# Finding the share of Si replaced by Bi that gives MoSi (P2_13) a chosen distance to the site's neighbours

Suppose we need the distance to the site's neighbours of MoSi (P2_13) to be 2.8977 Å, within 0.0020 Å. We find the share of Si replaced by Bi that achieves this by calculating with PBEsol in VASP at one setting after another. Runs were not possible at arbitrary settings. We could use 0, 6.25, 12.5 and 25 % and no others.

We begin at 6.25 % and obtain 2.8924 Å. We are below the target. To learn which way to go, we need a second run, and at 25 % it gives 2.9407 Å.

With the target between the values found at 6.25 % and 25 %, 12.5 % is a sensible next choice, as it lies between them. It yields 2.9041 Å. Neither 6.25 % nor 12.5 % gives a result within the tolerance, although the target of 2.8977 Å lies between them and they are neighbours among the available settings. We therefore take 6.25 % as the closest, with 2.8924 Å. If the result changed linearly between the two, the target would be reached at about 9.1 %.